This search varies the strain along [1-100] under uniaxial stress for Fe2TeSe (P-6m2). The target is a net spin moment per atom of 0.850 μB, give or take 0.004 μB. The calculations use PBEsol in GPAW 26.7.0. We can run at -3, -1.5, 0, +1.5 and +3 %. No other settings are possible.

At 0 %, the first run yields 0.827 μB. This is too low. One run does not show which way to go. A second run at +3 % gives 0.867 μB. By a linear estimate, the target lies at about +1.7 %. The next run is at +1.5 %, the nearest available setting. It yields 0.849 μB. This is within the tolerance of the target, 0.850 μB. The search ends here, after three runs.

The runs appear below in the order in which they were carried out.

```
strain (%)  net moment per atom (μB)
0                              0.827
3                              0.867
1.5                            0.849
```